We look for the pressure at which Ba2Na2H3F3 (P-4m2) has a lattice parameter c of 7.808 Å, within 0.020 Å. The runs use PBEsol+D3(BJ) in SIESTA. The set of settings for which results can be obtained is limited to 0, 3, 6 and 12 GPa.

First run: 0 GPa, result 8.305 Å. The current result is too high. It is known that pressure usually shortens the lattice parameters. The search therefore moves to 3 GPa, which yields 8.138 Å. The step was in the right direction but too small. At 12 GPa, further along, the value is 7.819 Å. The deviation from the target 7.808 Å is within the tolerance. The search ends here.

For reference, the runs are tabulated here in the order in which they were carried out.

```
pressure (GPa)  c (Å)
0               8.305
3               8.138
12              7.819
```